# Dependence of the volume per atom of Lu3Ga5Ni (P-62m) on strain along [0001] under uniaxial stress

Question: at which strain along [0001] under uniaxial stress does the volume per atom of Lu3Ga5Ni (P-62m) reach 18.47 Å³, within 0.01 Å³? The answer is obtained from PBE calculations in VASP. Calculations are available only at -1, -0.5, 0, +0.5 and +1 %.

An initial calculation at +1 % gives 18.62 Å³. It is known that stretching a crystal usually gives it more volume. As the value so far is too high, the search continued with +0.5 %. The result was 18.57 Å³. By a linear estimate from the two latest runs, the target lies at about −0.50 %. The run is made at −0.5 %, the nearest possible setting, and gives 18.47 Å³. This satisfies the tolerance for the target value 18.47 Å³, and the search ends after three runs.